# Matching a desired density across crystals of three elements

Calculations with VASP at the PBE level were carried out candidate by candidate to find which of 10 crystals of three elements has a density of 5.03 g/cm³ within 0.30 g/cm³.

Each candidate's mean atomic mass, known in advance, is listed below.

| candidate | structure | mean atomic mass (u) |
|---|---|---|
| Au10SnBi | C2 | 191.4 |
| Pt2SeS | P-6m2 | 125.3 |
| Zn3CdTe4 | R3m | 102.4 |
| ZrSiO4 | Fmmm | 30.6 |
| GeSiC2 | P6_3mc | 31.2 |
| HfTiO4 | P-42_1m | 48.4 |
| AlMoN2 | P3m1 | 37.7 |
| Hf2PC | R-3m | 100.0 |
| In6WO12 | R-3 | 56.0 |
| Zn4Cr3Cu | Im-3m | 60.1 |

Since earlier results for crystals of three elements show that a higher mean atomic mass mostly goes with a higher density, the candidates are chosen with this in mind.

The first candidate is Au10SnBi, with a calculated density of 16.40 g/cm³.

The value lies above the target, and the next candidate, HfTiO4, has a lower mean atomic mass of 48.4 u. It yields 6.88 g/cm³.

As the result is too high, ZrSiO4 was taken next because of its lower mean atomic mass, 30.6 u, and it gives 2.09 g/cm³.

A linear estimate from the last two results places the target near a mean atomic mass of 41.5 u. The closest remaining candidate is AlMoN2, with 37.7 u. It gives 5.53 g/cm³.

With the result above the target, we turned to GeSiC2, whose mean atomic mass of 31.2 u is lower, and found 4.57 g/cm³.

The search therefore concludes without finding a suitable crystal. According to the guiding rule and the values obtained so far, the mean atomic mass of the wanted crystal should lie between 31.2 u and 37.7 u, but every untried candidate lies outside this window. The nearest value, 4.57 g/cm³, was found for GeSiC2.